The task: find the pressure at which MgZn2O3 (P-3m1) has a minimum direct gap of 3.82 eV, give or take 0.02 eV. Each trial is an HSEsol calculation run in the unnamed code. The atomic positions and cell shapes were taken from a relaxation with PBE. Keep in mind that results can be obtained for 0, 3, 6, 9 and 12 GPa only, so those are the settings we can check.

As a starting point we take 0 GPa, which gives 3.38 eV.

We began at one end of the range and got a value below the target. The search can only continue in one direction now. Trying 3 GPa gives 3.50 eV.

The last two runs define a straight line that meets the target at around 11.0 GPa. At 12 GPa, the closest setting, we get 3.82 eV.

The run at 12 GPa gives 3.82 eV, which meets the target of 3.82 eV. In all, the search needed three runs.

Here is the complete list of runs, in the order in which they were done.

\begin{tabular}{lr}
\hline
pressure (GPa) & minimum direct gap (eV) \\
\hline
0 & 3.38 \\
3 & 3.50 \\
12 & 3.82 \\
\hline
\end{tabular}